Using SevenNet-0 in SevenNet, we searched for the biaxial strain in the (100) plane at which CuAgPdSn (Pm) has an in-plane stress of 2.1 GPa, within 0.2 GPa. Only -2.4, -1.2, +1.2 and +2.4 % are available as settings for the runs.

At +1.2 %, the result is 1.0 GPa. It is known that more stretching needs more tensile stress. The result so far was too low, so the next setting was +2.4 %. This gave 2.0 GPa. The result is close enough to 2.1 GPa, so no further runs were needed.